At which strain along [0001] under uniaxial stress does the band gap of Si7GeC8 (P3m1) equal 2.15 eV, within 0.01 eV? The question is answered by rVV10 calculations in the unnamed code. The admissible settings for a run are limited to -1, 0, +1 and +2 %.

The initial run is made at +1 % and gives 2.07 eV.

Since the value is too low and its dependence on the setting is not yet known, a further run is made at +2 %. It gives 2.01 eV.

A linear estimate from the last two runs places the target near -0.3 %. The closest available setting is 0 %, which gives 2.12 eV.

The straight line through the two most recent points crosses the target at about -0.5 %. A run at -1 %, the nearest available setting, gives 2.15 eV.

This satisfies the tolerance. In total the search comprised four runs.